Which of 11 crystals of space group R3 has a density of 5.26 g/cm³, within 0.20 g/cm³? To find out, the density was calculated for one candidate after another with PBEsol in VASP. The mean atomic mass of each candidate is already known and is listed in the table below.

| candidate | mean atomic mass (u) |
|---|---|
| Ca3Ga3GeSn2H3 | 54 |
| Li2TaBiO6 | 50 |
| TaNbMoP3 | 77 |
| Ru4GeSn3 | 104 |
| MgHfZnSnO6 | 48 |
| LaLu2AlO6 | 61 |
| NaTi2BiO6 | 42 |
| YScBi2O6 | 65 |
| MgTi2NiO6 | 27 |
| Ti3GaO6 | 31 |
| Na2Li2Ta3NbO12 | 44 |

Earlier results for crystals of space group R3 show that those with a higher mean atomic mass mostly have a higher density, and this was used to guide the choice of candidates.

I began with MgHfZnSnO6, which gives 7.09 g/cm³.

The value is above the target, so the next candidate has a lower mean atomic mass. This is MgTi2NiO6 (27 u), which gives 4.56 g/cm³.

Based on a straight line through the last two results, the mean atomic mass needed is about 33 u. The closest remaining candidate is Ti3GaO6 (31 u), giving 5.05 g/cm³.

As this is too low, a crystal with a higher mean atomic mass was needed, and NaTi2BiO6, at 42 u, gives 6.05 g/cm³.

The search therefore ended without a match. On the basis of the results so far and the rule guiding the search, the crystal being sought should have a mean atomic mass between 31 u and 42 u, yet none of the untried candidates falls within that range. The closest result was that of Ti3GaO6, at 5.05 g/cm³.